# Matching a target maximum instantaneous d-shell moment within a set of crystals of two elements

For 9 crystals of two elements, the maximum instantaneous d-shell moment is computed candidate by candidate with PBEsol+DMFT in w2dynamics 1.1.5 on the bands of Quantum ESPRESSO 7.5 until one reaches 1.65 μB within 0.03 μB. All structures had been relaxed with r2SCAN prior to these calculations. The DMFT results are for the paramagnetic state at 600 K.

Previously calculated maximum lasting d-shell moments for all candidates are as follows.

```
candidate    structure  max. lasting moment of a d shell (μB)
TaRu3         P6_3/mmc                                   0.13
NiN        zinc blende                                   0.14
Rh3Sb       Cu3Au type                                   0.03
TiN          NiAs type                                   0.09
PdGe       zinc blende                                   0.00
RhPb         NiAs type                                   0.04
Ni3Ge         P6_3/mmc                                   0.08
TiW               Cmmm                                   0.23
Mn3Si            Fm-3m                                   2.24
```

For crystals of two elements, a larger maximum instantaneous d-shell moment is mostly found together with a larger maximum lasting d-shell moment, according to earlier results. Candidates are chosen accordingly.

For Ni3Ge, the first candidate, the calculated maximum instantaneous d-shell moment is 1.00 μB.

The value falls short of the target. TiW, whose maximum lasting d-shell moment is larger at 0.23 μB, is calculated next. It gives 1.63 μB.

This is the crystal that was sought, and the search ends.